The aim is the biaxial strain in the (001) plane giving NiIrGe2 (Pmn2_1) an in-plane stress of 2.83 GPa, within 0.50 GPa, found by PBEsol calculations in GPAW. Values exist only at -2, -1, +1 and +2 %, with no intermediate settings.

Run one, at +2 %, gives 5.11 GPa.

With the current value too high, the search moves to +1 %, because more stretching needs more tensile stress. This setting gives 2.71 GPa. The target of 2.83 GPa is thus met within the tolerance.